Crystals of space group Immm with a given Debye temperature

Which of 12 crystals of space group Immm has a Debye temperature of 516.3 K, within 10.0 K? The Debye temperature is calculated for one candidate at a time with SevenNet-l3i5 in SevenNet 0.13.0.

The volume per atom of each candidate, known from earlier calculations, is listed below.

| candidate | volume per atom (Å³) |
|---|---|
| Hf2TiC3 | 11.830 |
| Hf3Mo2N5 | 11.269 |
| CaHf4Zn2SnO12 | 12.548 |
| MoPb3O8 | 14.729 |
| Na2CrO2 | 13.953 |
| RuGe3O8 | 10.079 |
| RuSi3O8 | 8.849 |
| HfTiV2O8 | 10.982 |
| HfSiSn2O8 | 11.501 |
| Ru3WO8 | 11.199 |
| Zr2MoN3 | 11.762 |
| Zr2HfCN2 | 12.404 |

For crystals of space group Immm, earlier results indicate that the Debye temperature mostly falls as the volume per atom rises: a larger volume per atom usually means a lower Debye temperature. This informs the selection. Calculation begins with RuGe3O8, whose Debye temperature is 653.2 K. To lower the result, HfSiSn2O8, with a larger volume per atom of 11.501 Å³, is calculated next: 529.4 K. From the last two results, a linear estimate gives a volume per atom of about 11.651 Å³. The closest candidate left is Zr2MoN3 (11.762 Å³), which gives 512.6 K. This crystal meets the criterion, and the search concludes after three runs.